Crystals that contain silver: screening for a target phonon-limited resistivity at 300 K

Our aim is a crystal with a phonon-limited resistivity at 300 K of 13.10 μΩ cm, within 0.80 μΩ cm, among 12 crystals that contain silver. We calculate candidates one after the other with r2SCAN in the unnamed plane-wave code.

The candidates and their Drude plasma energies, known from earlier calculations, appear in the table.

| candidate | Drude plasma energy (eV) |
|---|---|
| Ti2Ag (I4/mmm) | 3.96 |
| Al2NiAg (Heusler) | 7.19 |
| AgPt3 (I4/mmm) | 5.21 |
| ScAg (CsCl type) | 5.37 |
| Cu2Ag (I4/mmm) | 8.72 |
| Al3Co2Ag (P4/mmm) | 4.25 |
| AgW3 (Cu3Au type) | 6.41 |
| CuAgPt (half-Heusler) | 3.37 |
| MgAgSn (half-Heusler) | 6.74 |
| Y3Zn2Ag (P4/mmm) | 3.69 |
| Ag3Pt (Cu3Au type) | 7.13 |
| LiAg (CsCl type) | 7.73 |

Earlier results for crystals that contain silver show that those with a higher Drude plasma energy mostly have a lower phonon-limited resistivity at 300 K, and this guides the choice.

The search begins with Ti2Ag. Its phonon-limited resistivity at 300 K is 22.38 μΩ cm. The last value lies above the target, so the next candidate needs a higher Drude plasma energy. We choose AgPt3 (5.21 eV), which gives 22.85 μΩ cm. This time the rule of thumb fails: AgPt3 moves the result away from the target. We keep in mind that Drude plasma energy is not all that counts and go on. To bring the value down, we take MgAgSn, a crystal with a higher Drude plasma energy of 6.74 eV. The result is 7.71 μΩ cm. A linear estimate from the last two results suggests a Drude plasma energy of roughly 6.20 eV. The closest remaining candidate is AgW3, with 6.41 eV, whose calculation yielded 12.77 μΩ cm. The result identifies this crystal as the one sought, which completes the search.